Among 14 titanium vacancies, I looked for one with a defect formation energy of 4.743 eV to within 0.500 eV, running PBEsol in VASP on one candidate after the other. Here is the outward shift of the neighbours of each candidate, taken from earlier calculations:

| candidate | crystal structure | defect | mean outward shift of neighbours (Å) |
|---|---|---|---|
| Ti3NbC2 | Imm2 | Ti vacancy (site 3 of 3), cell of 23 atoms | 0.035 |
| TiRuTe | half-Heusler | Ti vacancy, cell of 23 atoms | 0.047 |
| ZrTiSi4 | Amm2 | Ti vacancy, cell of 29 atoms | −0.091 |
| ZrTiSi2 | P2_1/m | Ti vacancy, cell of 31 atoms | −0.060 |
| ZrTi3Si3Ge | Pm | Ti vacancy (site 1 of 3), cell of 31 atoms | −0.067 |
| Ti4CN3 | Pm-3m | Ti vacancy (next to 6 N), cell of 31 atoms | 0.056 |
| Ti3TaAl8 | Imm2 | Ti vacancy (site 3 of 3), cell of 23 atoms | −0.021 |
| TiO2 | P2_1/c | Ti vacancy, cell of 23 atoms | 0.162 |
| Ti8C5 | R-3m | Ti vacancy (4-fold site), cell of 25 atoms | 0.066 |
| ZrTi3Si8 | C222 | Ti vacancy (14-fold site), cell of 35 atoms | −0.008 |
| Ti | hcp | Ti vacancy, cell of 35 atoms | −0.018 |
| TiOs | CsCl type | Ti vacancy, cell of 31 atoms | 0.011 |
| Ti3PbO8 | Cmmm | Ti vacancy (site 1 of 2), cell of 23 atoms | 0.226 |
| TiS2 | Fd-3m | Ti vacancy, cell of 23 atoms | 0.049 |

For titanium vacancies, earlier results link a larger outward shift of the neighbours to a higher defect formation energy in most cases. This is used to pick the next candidate.

I started with the Ti vacancy in Ti and got a defect formation energy of 2.183 eV. The result is below the target, so I moved to a crystal with a larger outward shift of the neighbours, namely the Ti vacancy in Ti3NbC2 at 0.035 Å. It gives 4.811 eV. That is within the tolerance, so this crystal is the one being looked for.